At which pressure does the density of Ca2ZnN2 (I4/mmm) come to 3.78 g/cm³, within 0.03 g/cm³? To answer this, PBE calculations are run in SIESTA at several settings. No run can be made at settings other than 0, 4, 8 and 16 GPa.

The search starts at 0 GPa, where the result is 3.57 g/cm³. The current result is too low. Since pressure raises the density, the next setting is chosen on the side that corrects this, which is 4 GPa. It gives 3.72 g/cm³.

This is closer, but the target has not yet been reached. The next run continues in the same direction, at 16 GPa, and gives 4.09 g/cm³. The target lies between the results at 4 GPa and 16 GPa, so the next run is at 8 GPa, between the two. It gives 3.86 g/cm³. At this point the search stops with no match. The results for 4 GPa and 8 GPa enclose the target of 3.78 g/cm³, but both lie outside the tolerance, and no setting exists between them. The closest result belongs to 4 GPa, which gives 3.72 g/cm³. A straight line through the two results meets the target at about 5.7 GPa.